## Finding the biaxial strain in the (0001) plane that gives Zr2Hf2TiN5 (R-3m) the wanted strain normal to the plane

We look for the biaxial strain in the (0001) plane that gives Zr2Hf2TiN5 (R-3m) a strain normal to the plane of -0.407 %, within 0.080 %, using PBEsol calculations in VASP. You may choose from -1, -0.5, +0.5 and +1 %, and no other settings are possible.

Starting at -0.5 %, the result is 0.407 %.

So far the result is too high, and it is known that a crystal that is stretched in a plane usually gets thinner across it. The search therefore continues with +0.5 % and obtains -0.410 %.

This result lies within the tolerance, and the search ends here.